The aim was to find the biaxial strain in the (0001) plane for which the strain normal to the plane of Sb2TeSe2 (R3m) equals −2.07 % to within 0.20 %. To this end, PBE+D3(BJ) calculations were run with CP2K. Runs are available at -2, -1, +1 and +2 % only.

The starting point was −1 %, for which 1.11 % was found.

A value that is too high has been obtained up to this point. Since a crystal that is stretched in a plane usually gets thinner across it, the setting +1 % is selected next, and the result is −1.07 %.

The last two results, joined by a straight line, place the target at about +1.9 %. At +2 %, the nearest setting available, −2.16 % was obtained.

The target of −2.07 % is thus met within the tolerance, and the search is ended after three runs.